Search over biaxial strain in the (001) plane for a target electronic permittivity in SnSiO4 (Cmmm)

For SnSiO4 (Cmmm), the goal is an electronic permittivity of 4.094 within 0.004, and the biaxial strain in the (001) plane that gives it is sought through PBEsol calculations in the unnamed code. The available settings were limited to -3, -2, -1 and 0 %.

With the setting at 0 %, the first result is 4.133.

With the first setting already at the limit of the range and its result too high, every remaining candidate lies on one side. Next in line is -1 %, with a result of 4.097. With this value inside the tolerance, the search stops after two runs.